This section looks for an electron affinity of 3.4 eV among 12 films that contain oxygen, with a tolerance of 0.1 eV. Calculations use PBEsol in SIESTA and are done one by one. The geometries used here come from a prior PBE relaxation.

Earlier calculations provide the band gap for all candidates. They are listed here.

| candidate | crystal structure | film | band gap (eV) |
|---|---|---|---|
| LiTaO3(0001) | R-3 | 4.8 Å | 4.4 |
| YTaO4(010) | C2/c | 11.1 Å | 3.6 |
| Sr2HfSnO6(100) | I4/m | 11.5 Å | 2.6 |
| MgWO4(001) | P2/c | 10.0 Å | 3.4 |
| In2Si2O7(110) | C2/m | 10.5 Å | 1.9 |
| TaNbO5(010) | Cm | 7.7 Å | 2.3 |
| Sc2TiSiO7(010) | Cm | 8.8 Å | 3.8 |
| LaAgSO(100) | P4/nmm | 4.1 Å | 1.6 |
| ZnWO4(001) | P2/c | 7.5 Å | 2.7 |
| ZrTiO4(100) | C2/m | 10.3 Å | 1.9 |
| TiO2(010) | Pbca | 13.9 Å | 2.2 |
| ZrHfO4(100) | Pmmn | 7.2 Å | 3.5 |

The choice is guided by earlier results for films that contain oxygen. In these, the electron affinity is mostly smaller where the band gap is larger.

First candidate: ZnWO4(001). Result: 4.7 eV. Too high. Next is Sc2TiSiO7(010), whose band gap is larger at 3.8 eV. The result is 2.5 eV. From a straight line through the last two points, the target lies near a band gap of 3.4 eV. We take MgWO4(001), at 3.4 eV, and get 4.1 eV. Linear estimate: a band gap of about 3.6 eV. Nearest candidate left: YTaO4(010), with 3.6 eV. Result: 3.4 eV. This meets the target of 3.4 eV. The search ends here.